For AlGaInN3 (P3m1), the biaxial strain in the (0001) plane is varied until the elastic constant C12 lies within 2 GPa of 130 GPa. The elastic constant C12 at each setting is calculated with PBEsol in Quantum ESPRESSO. Runs are available only at -2.4, -1.6, -0.8 and 0 %.

At -1.6 %, the starting point, the result is 126 GPa.

Since the result lies below the target and the direction of change is not yet known, a second run follows at -0.8 %: 116 GPa.

The step went the wrong way. At -2.4 %, on the other side, the result is 136 GPa.

No setting meets the target. The neighbours -2.4 % and -1.6 % bracket 130 GPa without either falling within the tolerance. -1.6 % comes closest, at 126 GPa, and linear interpolation places the target near -1.92 %.